Which of 11 sheets that contain platinum has a work function of 4.877 eV, within 0.030 eV? The work function is determined for one candidate at a time with VASP 6.6.1 using PBEsol.

As a starting point, the mean nearest-neighbour distance of every candidate is available from earlier calculations, and these values are given in the following table.

```
candidate,mean nearest-neighbour distance (Å)
PtS,2.305
PtSe,2.429
PtWSe2S2,2.440
Pt2WO6,2.007
NbPtSe2S2,2.452
PtWSe4,2.518
Pt2WS6,2.384
Pt2WTe6,2.696
HfPt3Te4SeS3,2.504
PtTe,2.590
VPtSe4,2.496
```

The choice of candidates was guided by earlier results for sheets that contain platinum, in which a larger mean nearest-neighbour distance is mostly accompanied by a smaller work function. The first calculation, for NbPtSe2S2, returns 5.009 eV. Because the last value is too high, VPtSe4 is chosen next for its larger mean nearest-neighbour distance of 2.496 Å, yielding 5.193 eV. Against expectation, VPtSe4 takes the search further from the target, showing that the mean nearest-neighbour distance does not account for everything. As the result exceeds the target, the search turns to a crystal with a larger mean nearest-neighbour distance, namely PtWSe4 (2.518 Å), and obtains 4.858 eV. The crystal thus satisfies the requirement, and the search concluded after three runs.